Pressure as a route to a target volume per atom in ZrTaSiGe (Pmmm)

At which pressure does the volume per atom of ZrTaSiGe (Pmmm) reach 16.1 Å³, within 0.1 Å³? Calculations with PET-MAD-S 1.6 in UPET 0.3.1 answer this. Runs could be performed at 0, 4, 8 and 12 GPa and at no other settings.

The first run, at 0 GPa, gives 17.4 Å³. The value so far was too high. Since pressure lowers the volume per atom, the next run moved to 4 GPa, which gave 16.9 Å³.

Drawing a straight line through the last two results puts the target near 10.4 GPa, so the next run is at 12 GPa, the closest setting available. It gives 16.1 Å³. That result is within the tolerance, and no further runs were needed.